**Worked example: the strain along [100] under uniaxial stress at which MgZnO2 (P4/mmm) reaches a given density**

For MgZnO2 (P4/mmm) we seek the strain along [100] under uniaxial stress that brings its density to 5.16 g/cm³, allowing a tolerance of 0.01 g/cm³. The calculations are run with PET-OMat-S in UPET. It should be borne in mind that the computations are limited to -4.5, -3, -1.5 and 0 %.

The opening run is made at 0 %, and it returns 5.08 g/cm³.

It is known that stretching a crystal usually lowers its density. With the present result too low, that points us towards −3 %, and the calculation there gives 5.16 g/cm³.

That result is close enough to the target of 5.16 g/cm³, and the search ends after two runs.